Using MACE and MACE-MPA-0, we search for the strain along [110] under uniaxial stress at which TiFePd6 (P4/mmm) reaches a density of 10.292 g/cm³ within 0.007 g/cm³. Calculations are available only at the following settings: -1.2, 0, +1.2 and +2.4 %.

To start, we try 0 %, which gives 10.242 g/cm³. The value so far is too low. Because stretching a crystal usually lowers its density, the next setting should lie on the side this indicates, so we try -1.2 %. It gives 10.294 g/cm³. That value lies close enough to the target of 10.292 g/cm³, and the search stops after two runs.